Setting thickness of a film with (11-20) faces to obtain a target mean nearest-neighbour distance for HgZnTe2 (R3m)

For HgZnTe2 (R3m), the thickness of a film with (11-20) faces was sought at which the mean nearest-neighbour distance equalled 2.6260 Å to within 0.0020 Å. The runs used r2SCAN in the unnamed code. Calculations could be carried out only at 4.4, 6.7, 8.9 and 11.1 Å.

At 11.1 Å, the first run gave 2.6684 Å. A value that was too high came from the first run, which had used the setting at the end of the range. The search therefore continued with 8.9 Å on the only side left, and this run gave 2.6566 Å. The last step had gone the right way but not far enough, so the next run was made at 6.7 Å, further on. It gave 2.6561 Å. Continuing in the same direction, the next run was made at 4.4 Å. The result was 2.6263 Å. The tolerance was met at this point, and the search ended.